### Search among crystals that contain scandium for a specified Young's modulus

The aim is to identify which of 9 crystals that contain scandium has a Young's modulus of 266 GPa, within 10 GPa. The Young's modulus is calculated for one candidate at a time with PET-OMat-S in UPET.

Earlier calculations provide the formation energy for every candidate, as shown below.

| candidate | formation energy (eV/atom) |
|---|---|
| Sc2Nb2AgAu (P-1) | -0.134 |
| YScN2 (I4_1/amd) | -1.818 |
| ScTaPd2Ge2 (R3m) | -0.554 |
| ScReC2 (P6_3/mmc) | -0.393 |
| La3ScAg4 (Im-3m) | -0.224 |
| Sc4AlN5 (R-3m) | -1.786 |
| YScIn2N4 (C2) | -0.774 |
| Sc2AlBP4 (Cm) | -0.512 |
| Y2Sc2InN5 (R3m) | -1.411 |

Earlier results for crystals that contain scandium show that those with a higher formation energy mostly have a lower Young's modulus. This is used to guide the choice of candidates. Sc2Nb2AgAu was calculated first and yielded 89 GPa. As the last result is too low, YScIn2N4, with a lower formation energy (-0.774 eV/atom), was calculated next and gave 235 GPa. To bring the value up, the next pick had a lower formation energy. It was Y2Sc2InN5, whose formation energy was -1.411 eV/atom, and the result was 262 GPa. The result lies within the tolerance, and the crystal is taken as the one that was looked for.